## Minimum direct gap of Be2C (Fm-3m) as a function of pressure

The question addressed here is at which pressure the minimum direct gap of Be2C (Fm-3m) comes to 4.35 eV, allowing a deviation of 0.01 eV. Calculations with PBE, run in the unnamed code, are used to answer it. The settings available for runs are -2, -1, 0, 0.9, 2.1, 4.5, 9, 15, 22.5 and 30 GPa, and each run uses exactly one of them.

The first run, at 9 GPa, gives 4.21 eV. Being too low, this first value calls for a second run to find the direction. At 0.9 GPa the result is 4.15 eV.

From a straight line through the previous two points, the target should lie at about 27.90 GPa. The run at 30 GPa, the closest setting available, returns 4.36 eV. That result lies close enough to the target of 4.35 eV, and no further runs were needed.